A crystal with a target volume per atom among crystals that contain oxygen

The aim is to find which of 15 crystals that contain oxygen has a volume per atom of 12.53 Å³, within 0.30 Å³. The volume per atom is calculated for one candidate at a time, with PBE+U in VASP.

The table below gives the known mean atomic mass for every candidate.

| candidate | structure | mean atomic mass (u) |
|---|---|---|
| MnAl4O7 | C2/c | 23 |
| Sr4Tm2Fe7O15 | Cmmm | 47 |
| Ba3MnO4F | C2/c | 61 |
| LiVMo2O8 | C2/c | 31 |
| VBiO2F2 | C2/c | 55 |
| BaMn3O4 | R-3c | 46 |
| MnAg2Se2O8 | C2/c | 43 |
| RbNiMo2O7 | P2/c | 41 |
| InFeCo4O7 | P6_3/mmc | 40 |
| Ba3MnCr2O9 | C2 | 48 |
| MnFeCO4 | Pnma | 27 |
| Na2V2B2O7 | P-31c | 22 |
| Ca2Cr2BO7 | P-42_1m | 26 |
| KBaNiO3 | Cmce | 47 |
| Sr5Mn2InO10 | I4/mmm | 46 |

Earlier results for crystals that contain oxygen point to a relation between mean atomic mass and volume per atom. A higher mean atomic mass mostly comes with a larger volume per atom. The search is guided by this relation. The search starts with Sr4Tm2Fe7O15, which gives 13.64 Å³. Since the result lies above the target, a crystal with a lower mean atomic mass is taken next: InFeCo4O7, at 40 u, which gives 12.33 Å³. The result meets the target of 12.53 Å³ within the tolerance. This crystal is the one sought, and the search ends after two runs.